The biaxial strain in the (001) plane is adjusted until the volume per atom of SnPbTe2 (Pmma) lies within 0.03 Å³ of 33.95 Å³. Each run uses r2SCAN as implemented in VASP. Each calculation must use one of the settings -1, -0.5, 0, +0.5 and +1 %. Settings outside this list are not available.

At 0 %, the result is 34.23 Å³. The last result was too high. The correction follows from the fact that stretching a crystal usually gives it more volume. The next run was made at −0.5 %. This gave 34.09 Å³.

A linear estimate from the last two results points to about −1.00 %. The run at −1 %, the closest available setting, gives 33.95 Å³. With this result, the target of 33.95 Å³ is met within the tolerance. The search is complete.